### Selection of a crystal with a chosen bulk modulus from crystals of space group I4mm that contain oxygen

Which of 11 crystals of space group I4mm that contain oxygen has a bulk modulus of 73.57 GPa, within 8.00 GPa? The bulk modulus is calculated with MACE-MPA-0 in MACE 0.3.16, one candidate at a time.

Values of the volume per atom from earlier calculations are given below for all candidates.

| candidate | volume per atom (Å³) |
|---|---|
| ZrTi2N2O | 10.81 |
| KLi2CuO2 | 13.56 |
| Rb6PbO5 | 22.46 |
| YBiTeO2 | 20.22 |
| CuSnO2 | 16.20 |
| Sr3NbAlO7 | 13.78 |
| HfTi2N2O | 10.65 |
| CaGdCuO4 | 12.19 |
| Ba3RhSbO7 | 15.80 |
| BaCa3Sb2O | 28.65 |
| Sr3VMoO7 | 13.73 |

In earlier results for crystals of space group I4mm that contain oxygen, the volume per atom and the bulk modulus mostly move in opposite directions: a larger volume per atom comes with a lower bulk modulus. The search uses this.

Starting with CuSnO2, the result is 105.44 GPa. Since the value is too high, the search moves to a larger volume per atom. YBiTeO2, with 20.22 Å³, gives 77.27 GPa. This crystal fulfils the condition. The search ends after two runs.